# Matching a required band gap across crystals that contain gallium

We sought to identify which of 11 crystals that contain gallium has a band gap of 1.475 eV, to within 0.060 eV, by calculating the band gap of one candidate at a time with LDA in Quantum ESPRESSO. All calculations were carried out on structures relaxed beforehand with PBE. The mean atomic mass of every candidate is known in advance and is given in the following table.

\begin{tabular}{lrr}
\hline
candidate & structure & mean atomic mass (u) \\
\hline
GaN & zinc blende & 42 \\
BaNaGa3P4 & P-43m & 55 \\
Ga4As3N & R3m & 65 \\
AlGa2Sb3 & Imm2 & 89 \\
GaTlTe2 & I4/mcm & 132 \\
Rb6AlGaO6 & Cm & 50 \\
Al2GaP3 & Imm2 & 36 \\
GaInSb2 & P-4m2 & 107 \\
Mn2GaAu & P4/mmm & 94 \\
AlGa2As3 & Imm2 & 65 \\
AlGa2P3 & Imm2 & 43 \\
\hline
\end{tabular}

In previous work on crystals that contain gallium, crystals with a higher mean atomic mass were found for the most part to have a smaller band gap. This observation informed the order in which candidates were examined.

We began with AlGa2As3, for which the band gap was calculated to be 0.451 eV.

Since the value was too low, Al2GaP3 was calculated next, its mean atomic mass of 36 u being lower. The result was 1.508 eV.

This crystal thus satisfies the target of 1.475 eV and concludes the search.